This search goes through 10 films with (100) faces one at a time, calculating the minimum direct gap with PBEsol in the unnamed code, until one reaches 0.84 eV within 0.10 eV. From earlier calculations, the candidates have the following mean nearest-neighbour distances:

```
candidate        crystal structure                    film  mean nearest-neighbour distance (Å)
SrB2C2(100)                 I4/mcm                  10.8 Å                               1.7388
Cs2NF(100)                       –  7 Å, Cs at the surface                               2.5487
Pb3O4(100)                    Pbam                   6.8 Å                               2.2167
In5As4P(100)                   I-4                   4.8 Å                               2.6037
Ba2HfSe4(100)               I4/mmm                  12.8 Å                               2.7518
KNa2AsO4(100)                I-42m                   8.6 Å                               1.9599
SiGeN2O(100)                  P2_1                   9.6 Å                               1.6824
Ag2HgSiTe4(100)              I-42m                  12.6 Å                               2.5949
LaTaO4(100)                  I-4m2                   6.0 Å                               1.9919
SiGeO4(100)                   P2_1                   4.3 Å                               1.6498
```

Earlier results for films with (100) faces suggest that the minimum direct gap is mostly smaller where the mean nearest-neighbour distance is larger, and the search uses this as a guide.

1. The first candidate is KNa2AsO4(100), with a minimum direct gap of 3.21 eV.
2. Above the target, hence a larger mean nearest-neighbour distance: Ba2HfSe4(100), with 2.7518 Å, gives 0.89 eV.

That identifies the crystal sought, and no further candidates are needed.